## Tuning the density of Al2GaN3 (P3m1) by adjusting the biaxial strain in the (0001) plane

This search looks for the biaxial strain in the (0001) plane that brings the density of Al2GaN3 (P3m1) to 4.456 g/cm³, with a tolerance of 0.010 g/cm³, using PET-OMAD-S+D3(BJ) calculations run in UPET. We were able to run the calculations at -3, -2, -1 and 0 %, and at no other settings.

We begin at 0 %, which yields 4.326 g/cm³. With the value too low, the choice of the next setting follows from the fact that stretching a crystal usually lowers its density. Accordingly, -1 % is tried next, and it yields 4.394 g/cm³. A straight line through the last two runs reaches the target at about -1.9 %. The nearest available setting is -2 %, which gives 4.463 g/cm³. The search is therefore complete after three runs.

For reference, every run from the preceding steps is collected here in chronological order.

| strain (%) | density (g/cm³) |
|---|---|
| 0 | 4.326 |
| -1 | 4.394 |
| -2 | 4.463 |